### Ti2W5 (Fmmm): adjusting the strain along [100] under uniaxial stress to reach a given mean nearest-neighbour distance

Our question concerns Ti2W5 (Fmmm): what strain along [100] under uniaxial stress brings its mean nearest-neighbour distance to 2.725 Å, give or take 0.001 Å? To find out, we run PET-OMAD-S calculations in UPET 0.3.1. For this task, the runs have been set up at -1, 0, +1 and +2 % and at no other settings.

We begin with a run at 0 %, which gives 2.718 Å.

Since the value is too low and stretching a crystal usually moves its atoms apart, there is no need to test settings on the other side. The next run, at +2 %, produces 2.725 Å. This meets the target of 2.725 Å within the tolerance, and the search is complete.